## Search over strain along [100] under uniaxial stress for a target mean nearest-neighbour distance of ZnSnAsP (I2_12_12_1)

Calculations with r2SCAN in VASP are used to find the strain along [100] under uniaxial stress at which the mean nearest-neighbour distance of ZnSnAsP (I2_12_12_1) comes to 2.451 Å, within 0.001 Å. Runs are possible at 0, +1.2, +2.4 and +3.6 % and at no other settings.

A first run was made at 0 %, giving 2.442 Å. The result so far is too low. Given that stretching a crystal usually moves its atoms apart, the appropriate next setting is +2.4 %, and the value obtained with it is 2.451 Å. This agrees with the target of 2.451 Å within the tolerance. The search is therefore completed, after two runs.